**Determining the pressure needed for a given lattice parameter b of Ga2In2SbAs2P (C2)**

This section shows how the pressure needed for a lattice parameter b of 5.890 Å in Ga2In2SbAs2P (C2) can be found by calculation. We accept a deviation of 0.008 Å and use PBE+D3 in CP2K. The available settings are limited to 0, 2, 4 and 6 GPa, and the answer must be sought among these.

We begin at 2 GPa and obtain 5.944 Å.

The current value is too high. From physics we expect the following: pressure usually shortens the lattice parameters. Following this, we continue with 6 GPa and obtain 5.842 Å.

The last two runs define a straight line, which crosses the target at approximately 4.1 GPa. At the nearest available setting, 4 GPa, we obtain 5.889 Å.

Since this value is close enough to the target of 5.890 Å, the search is complete. It took three runs.